At which pressure does the volume per atom of Ca2OF2 (Cmmm) reach 13.86 Å³, within 0.06 Å³? You answer this with r2SCAN calculations in VASP 6.6.1. You can run the calculation only at 0, 1.5, 3 and 4.5 GPa.

You start at 4.5 GPa and obtain 13.47 Å³. The current value is too low. From physics we know that pressure lowers the volume per atom, so 1.5 GPa is the sensible next choice. It yields 13.99 Å³.

With the target bracketed by 1.5 GPa and 4.5 GPa, you choose 3 GPa between them and obtain 13.71 Å³. No setting reaches the target of 13.86 Å³. The neighbouring settings 1.5 GPa and 3 GPa give results on either side of it, but neither lies within the tolerance. The closer one is 1.5 GPa, with 13.99 Å³. A straight line between the two results crosses the target at about 2.2 GPa.